## The density across crystals that contain carbon: looking for a given value

The goal is to find which of 10 crystals that contain carbon has a density of 10.759 g/cm³, within 0.400 g/cm³. The density is calculated with PET-MAD-S 1.6 in UPET 0.3.1, one candidate at a time.

For all candidates, the mean atomic mass is already available. The following table lists it.

| candidate | structure | mean atomic mass (u) |
|---|---|---|
| Si4GeSnC4 | P3m1 | 35.2 |
| Nb4VC5 | R-3m | 48.3 |
| Si4GeSnPbC5 | Pm | 47.6 |
| Si4GeC | Pm | 32.8 |
| W4MoC5 | Cm | 89.1 |
| Hf2Ta3C5 | C2/m | 96.0 |
| ZrWC | Pm | 95.7 |
| TaC | NiAs type | 96.5 |
| In2Au2C3 | R3m | 94.2 |
| Si2C | Imm2 | 22.7 |

Among crystals that contain carbon, a higher mean atomic mass mostly goes with a higher density. This is known from earlier results. It helps us choose the next candidate.

The first crystal to be calculated is Si4GeSnC4. It gives 4.426 g/cm³. Since the value is too low, the search moves to a higher mean atomic mass. The next candidate is W4MoC5, with 89.1 u. It gives 14.085 g/cm³. The last result is above the target. So I looked for a lower mean atomic mass. Nb4VC5 has a mean atomic mass of 48.3 u and gives 7.367 g/cm³. After three runs, no matching crystal was found. The search rule and the earlier results set the expected mean atomic mass between 48.3 u and 89.1 u. However, no untried candidate has a mean atomic mass in this interval. The nearest result belongs to W4MoC5, with a value of 14.085 g/cm³.